## Selecting from gallium vacancies in crystals that contain arsenic by defect formation energy

Which of 9 gallium vacancies in crystals that contain arsenic has a defect formation energy of 3.47 eV, within 0.04 eV? The defect formation energy is calculated with PBEsol in GPAW, one candidate at a time.

Earlier calculations give the following maximum shift of a host atom for the candidates.

| candidate | crystal structure | defect | max. shift of a host atom (Å) |
|---|---|---|---|
| Al3Ga4As7 | R3m | Ga vacancy (site 4 of 4), cell of 41 atoms | 0.300 |
| AlGa2As3 | Imm2 | Ga vacancy, cell of 29 atoms | 0.313 |
| Ga3Bi2As | Imm2 | Ga vacancy (next to 2 As and 2 Bi), cell of 29 atoms | 0.476 |
| Ga3AlAs4 | Pmm2 | Ga vacancy (site 2 of 2), cell of 31 atoms | 0.264 |
| GaInAs2 | P-4m2 | Ga vacancy, cell of 31 atoms | 0.316 |
| Al2GaAs3 | Cc | Ga vacancy, cell of 35 atoms | 0.296 |
| Ga5InAs6 | P31m | Ga vacancy (site 2 of 2), cell of 35 atoms | 0.328 |
| Ga4SbAs3 | P-43m | Ga vacancy, cell of 31 atoms | 0.704 |
| Ga3InAs4 | Amm2 | Ga vacancy (site 2 of 2), cell of 31 atoms | 0.317 |

Among gallium vacancies in crystals that contain arsenic, a larger maximum shift of a host atom has mostly gone with a lower defect formation energy in earlier results, and the choice follows this.

1. The search starts with the Ga vacancy in Ga3Bi2As, which gives 1.60 eV.
2. Too low. Next comes the Ga vacancy in Al2GaAs3, with a smaller maximum shift of a host atom of 0.296 Å, giving 3.72 eV.
3. On a straight line through the last two points, the target lies near a maximum shift of a host atom of 0.317 Å. The Ga vacancy in Ga3InAs4 (0.317 Å) is nearest and yields 3.20 eV.
4. Too low, so next is the Ga vacancy in Al3Ga4As7, with its smaller maximum shift of a host atom (0.300 Å). It comes out at 3.45 eV.

This is the crystal the search was for, and no further candidate is checked.